## Tuning Ta2Nb2MoC5 (R-3m) to a chosen density by varying the biaxial strain in the (0001) plane

Our aim is a density of 10.479 g/cm³ for Ta2Nb2MoC5 (R-3m), within 0.020 g/cm³. The setting to vary is the biaxial strain in the (0001) plane, and each run is a PET-MAD-S 1.6 calculation in UPET 0.3.1. Runs can be done at 0, +1, +2 and +3 %, but not at any setting in between or beyond.

The first run, at 0 %, gives 10.574 g/cm³. So far the value is too high. Since stretching a crystal usually lowers its density, the next setting to try is +2 %, which gives 10.374 g/cm³. From a straight line through the two latest results, the target should be reached at about +1.0 %. Running at +1 %, the nearest option, gives 10.480 g/cm³. This result is close enough, so no further runs are needed.